# Target band gap of SiGeO4 (I4_1md) reached through the strain along [001] under uniaxial stress

At which strain along [001] under uniaxial stress does the band gap of SiGeO4 (I4_1md) come to 2.760 eV, within 0.010 eV? This is determined with PBEsol in VASP 6.6.1. Calculations are available for 0, +0.75, +1.5 and +2.25 % only.

The first calculation, at 0 %, results in 3.007 eV. Since the value at the extreme setting was already too high, the search is limited to the settings on one side. +0.75 % is tried next and gives 2.924 eV. A linear estimate from the last two runs places the target at about +2.23 %, so the nearest available setting, +2.25 %, is used. It gives 2.763 eV. The target of 2.760 eV is met within the tolerance, and the search is stopped.